### Picking one of the crystals that contain lead by its effective hole mass

We look for an effective hole mass of 1.815 mₑ, within 0.060 mₑ, among 9 crystals that contain lead. The effective hole mass is calculated with PBE in VASP, one candidate at a time. First, the band gap of every candidate. Earlier calculations give these values:

| candidate | structure | band gap (eV) |
|---|---|---|
| Ti2SnPbO6 | R32 | 1.119 |
| TaAlPb2O6 | Pmm2 | 1.593 |
| Mg3SnPb2Se3S3 | Cm | 0.686 |
| La2SiPbO6 | I4/m | 1.906 |
| ZrPbS3 | Pnma | 1.350 |
| Mg2Pb3SeS4 | R3m | 0.615 |
| Cs2GePbCl6 | P4/mmm | 1.397 |
| Ti2SnPb3O9 | P4mm | 1.154 |
| WPb2O5 | C2/m | 3.135 |

Earlier results give us a rule of thumb for crystals that contain lead. When the band gap is larger, the effective hole mass is mostly larger too. This guides which candidate we try. First candidate: Ti2SnPbO6. Its effective hole mass is 0.496 mₑ. That is too low. So next we pick a crystal with a larger band gap: WPb2O5, at 3.135 eV. It gives 2.380 mₑ. This is too high, so we go to a crystal with a smaller band gap. That is TaAlPb2O6, with 1.593 eV. Its result is 0.507 mₑ. The result is too low. We move to a larger band gap and take La2SiPbO6 (1.906 eV). It gives 1.853 mₑ. This is the crystal we were looking for.